**Screening crystals of four elements for a target effective hole mass**

The goal is to find, among 8 crystals of four elements, a crystal with an effective hole mass of 0.94 mₑ. A deviation of 0.01 mₑ is accepted. The effective hole mass of each candidate is computed separately with PBE+D3 in GPAW. The atomic positions and cell shapes were taken from a prior r2SCAN relaxation. The candidates and their band gaps, known from earlier calculations, are shown in the table below.

```
candidate           band gap (eV)
Na3SbSeS3 (R3m)               1.8
Al5Ga3Sb2As6 (Cm)             0.7
Al8In2Sb5P5 (Cm)              0.5
Ga4In4As3P5 (Amm2)            0.6
Al5Ga3Sb7As (P1)              0.3
Zn2CdHgS4 (P3m1)              0.7
Al5Ga3Sb3As5 (Cm)             0.3
Cd4TeSe2S (P-42m)             0.5
```

For crystals of four elements, earlier results link the band gap and the effective hole mass. Where the band gap is larger, the effective hole mass is mostly larger. This guides the selection.

Candidate one is Zn2CdHgS4. Its calculated effective hole mass is 0.32 mₑ.

The result falls short of the target. So we choose Na3SbSeS3, whose band gap is larger at 1.8 eV. Its result is 0.94 mₑ.

This matches the target of 0.94 mₑ within the tolerance. It is the crystal that was sought.